At what share of Ni replaced by Cu does Ni (fcc) reach a lattice parameter a of 3.614 Å, to within 0.005 Å? Calculations with PET-OMat-S in UPET 0.3.1 can settle this. Only the following settings are available for the runs: 0, 25, 50, 75 and 100 %.

At 75 % the result is 3.581 Å.

Too low, but a single run doesn't show the trend. A second run at 50 % gives 3.550 Å.

The change went the wrong way, so the next setting is 100 %, on the other side, giving 3.612 Å.

That is within the tolerance, so the search stops here.